### Finding the biaxial strain in the (001) plane that gives Na2Mg2CS (P4mm) a target mean nearest-neighbour distance

Using SevenNet-l3i5 in SevenNet, the biaxial strain in the (001) plane was adjusted from run to run to bring the mean nearest-neighbour distance of Na2Mg2CS (P4mm) to 2.4440 Å, within 0.0008 Å. The available settings are limited to -1.5, -0.75, 0, +0.75 and +1.5 %.

A first calculation at 0 % returns 2.4377 Å.

The value so far is too low. Since stretching a crystal usually moves its atoms apart, the next run used +0.75 %, which gave 2.4442 Å.

As this is close enough to the target of 2.4440 Å, no further runs were needed.

Between the runs, an interpolated estimate for exactly 2.4440 Å is +0.727 %.